# Screening sheets that contain tungsten for a given minimum direct gap

Target: a minimum direct gap of 1.8 eV, within 0.1 eV. Candidates: 11 sheets that contain tungsten. Method: rev-vdW-DF2 in CP2K 2026.2, one candidate per run.

The table lists the mean nearest-neighbour distance of every candidate, taken from earlier calculations.

```
candidate                form  mean nearest-neighbour distance (Å)
WMoSeS3          single layer                                 2.43
WMoTe3Se         single layer                                 2.65
W2Te3S               2 layers                                 2.58
WMoSe2S2             2 layers                                 2.46
WO2              single layer                                 2.04
W2SeS3           single layer                                 2.43
WS2        parallel, S over S                                 2.42
WTeSe                3 layers                                 2.63
WMoSe3S          single layer                                 2.48
WTeS             single layer                                 2.54
WSeS                 3 layers                                 2.46
```

The search is guided by earlier results for sheets that contain tungsten, in which a larger mean nearest-neighbour distance mostly came with a smaller minimum direct gap. The search starts with WSeS, which gives 1.5 eV. The value is too low. The candidate WS2 has a smaller mean nearest-neighbour distance, 2.42 Å, and its result is 1.9 eV. This crystal is the one sought, and the search stops after two runs.